### Dependence of the density of states near the Fermi level of Cd3Pb3B2C2 (P-6m2) on pressure

The aim was to find the pressure at which the density of states near the Fermi level of Cd3Pb3B2C2 (P-6m2) reached 0.331 states/eV per atom, within 0.004 states/eV per atom. This was determined by calculations with PBE in GPAW. Only the settings 0, 4, 8, 12 and 16 GPa were accessible to the calculations.

The search began at 16 GPa, where the result was 0.319 states/eV per atom.

Because the opening run sat at an extreme of the range and its result fell short of the target, the search continued from the one side left open. Setting 12 GPa was tried next and yielded 0.333 states/eV per atom.

The value was within the tolerance, so the search concluded after two runs.